A search over the pressure for a target Fermi velocity of Sb (Pm-3m)

For Sb (Pm-3m), the Fermi velocity depends on the pressure. The aim is a Fermi velocity of 15.639 ×10⁵ m/s, within 0.010 ×10⁵ m/s. We calculate it with LDA in Quantum ESPRESSO. Before these calculations, all structures were relaxed with PBE. Only the settings 0, 0.5, 1 and 1.5 GPa can be computed. Values between them are not available.

The search starts at 0 GPa, which gives 15.565 ×10⁵ m/s. The value from the first run is too low. That run used the outermost setting, so nothing lies further in that direction. We therefore turn to 1 GPa, and obtain 15.716 ×10⁵ m/s. On a linear estimate, the target lies at about 0.49 GPa. The nearest setting we can use is 0.5 GPa. There the value is 15.643 ×10⁵ m/s. The target of 15.639 ×10⁵ m/s is thus met. The search required three runs.